**Looking through crystals of space group Cmcm for a wanted band gap**

Using HSE06@PBE in GPAW 26.7.0, calculate the band gap of 12 crystals of space group Cmcm one by one until one comes to 7.709 eV within 0.200 eV. Structures were relaxed beforehand with PBEsol. Each candidate's mean atomic mass, known beforehand, is listed below.

| candidate | mean atomic mass (u) |
|---|---|
| La3ReO8 | 60.9 |
| Al2O3 | 20.4 |
| NaClO4 | 20.4 |
| Y3NbO7 | 42.9 |
| MgZrO3 | 32.7 |
| NaMgF3 | 20.9 |
| RbAg2I3 | 113.7 |
| SrAgPO4 | 41.5 |
| MgSO4 | 20.1 |
| NaPF4 | 21.7 |
| RbBF4 | 28.7 |
| Ag2Se | 98.2 |

For crystals of space group Cmcm, a higher mean atomic mass has mostly gone with a smaller band gap in earlier results. This guides the choice here. Started with MgZrO3. Its band gap comes out at 4.730 eV. The value is too low, so the next pick has a lower mean atomic mass. MgSO4, with 20.1 u, gives 7.654 eV. This crystal meets the target of 7.709 eV. Search ended after two runs.